**The density of Zr5HfN6 (P-6m2) as the biaxial strain in the (10-10) plane is varied**

In this exercise we ask at which biaxial strain in the (10-10) plane the density of Zr5HfN6 (P-6m2) reaches 8.312 g/cm³, within 0.020 g/cm³. We answer the question with PBEsol calculations in VASP 6.6.1. Keep in mind that runs are available only at -1, 0, +1 and +2 %, so the answer has to be one of these values.

A first run at 0 % gives a value of 8.482 g/cm³. Our current result is too high, and we know that stretching a crystal usually lowers its density. This tells us which side of the range to search, and the next run, with +2 %, gives 8.241 g/cm³. A straight line through the last two runs reaches the target at about +1.4 %. The nearest available setting is +1 %, and it gives 8.360 g/cm³. No available setting meets the target of 8.312 g/cm³. It lies between the results for the neighbouring settings +1 % and +2 %, yet both miss it by more than the tolerance allows. Of these, +1 % comes closest with 8.360 g/cm³, while linear interpolation between them places the target at roughly +1.4 %.